## Selecting from crystals of space group P4/nmm by density of states near the Fermi level

Using rVV10 in the unnamed code, the density of states near the Fermi level is calculated candidate by candidate until one of the 10 crystals of space group P4/nmm comes within 0.020 states/eV per atom of 0.519 states/eV per atom.

Listed below is the volume per atom of the candidates, as found in earlier calculations.

```
candidate,volume per atom (Å³)
SiSnTe,26.6
Cd2SeS,22.6
AgPbSeBr,37.6
AgPbSBr,34.8
FeTe,22.3
TiNbSe,19.2
CuSnO2,15.3
CuO,12.1
V2Se,16.4
FeS,16.4
```

Among crystals of space group P4/nmm, a larger volume per atom has mostly gone with a lower density of states near the Fermi level in earlier results, and the search uses this as a guide.

1. The first candidate is CuSnO2, and its density of states near the Fermi level comes out as 0.354 states/eV per atom.
2. Too low. The search turns to CuO, whose volume per atom of 12.1 Å³ is smaller, and finds 0.507 states/eV per atom.

This crystal is the one that was looked for, found after two runs.